# Thickness of a film with (100) faces required for a given mean nearest-neighbour distance of Ti2N (rutile)

This section determines, by PBE calculations in Quantum ESPRESSO 7.5, the thickness of a film with (100) faces that brings the mean nearest-neighbour distance of Ti2N (rutile) to 2.02 Å within 0.01 Å. Only the settings 5, 7.4, 9.9 and 12.4 Å can be computed.

Run 1: at 12.4 Å, result 2.06 Å. An extreme setting was used first and gave a value above the target. The search is thus confined to the settings on the opposite side, of which 9.9 Å is taken next. It yields 2.05 Å.

Right direction, insufficient step. Next run at 7.4 Å: 2.04 Å. The previous step did not go far enough, so the setting is moved on in the same direction, to 5 Å. This gives 2.02 Å. The tolerance is met, and no further runs are needed. The search took four runs.